The question is: what number of layers brings the electron affinity of WS2 (P6_3/mmc) to 3.83 eV, to within 0.01 eV? The calculations use PBE in PySCF 2.15.1. Before these calculations, the structures had been relaxed with PBE+D3(BJ), which is a different method. For this question, the set of allowed settings is fixed: 1, 2, 3 and 5 layers.

Starting at 1 layer, the calculation gives 3.60 eV. The result of the first run, made at the edge of the range of settings, was below the target. This leaves settings on one side only. Of these, 2 layers is run next, with the result 3.73 eV.

Continuing in the same direction, we run at 5 layers. The result is 3.90 eV. The results at 2 layers and 5 layers enclose the target. A run at 3 layers, between them, gives 3.83 eV. This result is within the tolerance, and the search ends after four runs.